Target: a strain normal to the plane of -2.29 % for GeTe (R3m), within 0.30 %, reached by adjusting the biaxial strain in the (0001) plane. Each run is a MACE-MPA-0 calculation in MACE 0.3.16. Only the settings -2, -1, +1 and +2 % can be used for runs.

At +1 %, the first result is -1.19 %. So far the result is too high. It is known that a crystal that is stretched in a plane usually gets thinner across it. The next setting was therefore +2 %, which gave -2.31 %. This is close enough to the target. The search was completed in two runs.